Among 11 crystals that contain tin, one with a minimum direct gap of 2.01 eV ± 0.07 eV is to be found. HSE06@PBE calculations in GPAW are made for one candidate at a time. The crystal structures had been relaxed with rVV10 before these calculations. The candidates are listed with their known mean atomic mass.

```
candidate  structure  mean atomic mass (u)
Sn4Se3S           Pm                 92.98
NbSn2BiO6       Pmm2                 63.53
ZnSn3O4         P4mm                 60.69
GeSnO2            Cm                 55.83
SnPbTeSe         R3m                133.12
SrSnO2          P4mm                 59.58
SrSnO2        Cmc2_1                 59.58
SnSO4           Pnma                 35.79
Sn4TeSeS2         Pm                 93.19
ZnSnS2         P-6m2                 62.05
BaSnO2        Cmc2_1                 72.01
```

The candidates were chosen with the help of a trend seen in earlier results for crystals that contain tin: where the mean atomic mass is higher, the minimum direct gap is mostly smaller.

1. A first calculation for Sn4TeSeS2 yields 1.05 eV.
2. With the result below the target, BaSnO2 is calculated next, as its mean atomic mass of 72.01 u is lower. This yields 2.02 eV.

This crystal is therefore the one that was sought, and the search ends after two runs.